We have 12 crystals that contain lanthanum. We want one whose density of states near the Fermi level is 0.317 states/eV per atom, give or take 0.030 states/eV per atom. Candidates are calculated one by one with PBE in CP2K. From earlier calculations we have the mean nearest-neighbour distance of all candidates. The table lists them.

| candidate | structure | mean nearest-neighbour distance (Å) |
|---|---|---|
| La2Ga4Pd3Ir | P4mm | 2.69 |
| LaHg | CsCl type | 3.40 |
| LaNiBN | P4/nmm | 1.91 |
| LaYRu4As4 | C2/m | 2.60 |
| LaC2 | I4/mmm | 1.74 |
| LaGa2Pd | Cmmm | 2.74 |
| LaAl2Ga2 | P-3m1 | 2.70 |
| CaLaNi2S6 | Fm-3m | 2.47 |
| LaAg | CsCl type | 3.33 |
| LaSi2 | I4/mmm | 2.49 |
| La2PtO4 | I4/mmm | 2.25 |
| LaPt2B2C | I4/mmm | 1.97 |

Among crystals that contain lanthanum, a larger mean nearest-neighbour distance mostly goes with a higher density of states near the Fermi level. We use this to choose the next candidate. First up is CaLaNi2S6, with a result of 0.671 states/eV per atom. This is above the target. Next comes LaNiBN, whose mean nearest-neighbour distance is smaller: 1.91 Å. It gives 0.416 states/eV per atom. A smaller mean nearest-neighbour distance should bring the value down. So we try LaC2, at 1.74 Å. The result is 0.313 states/eV per atom. This is the crystal we were looking for.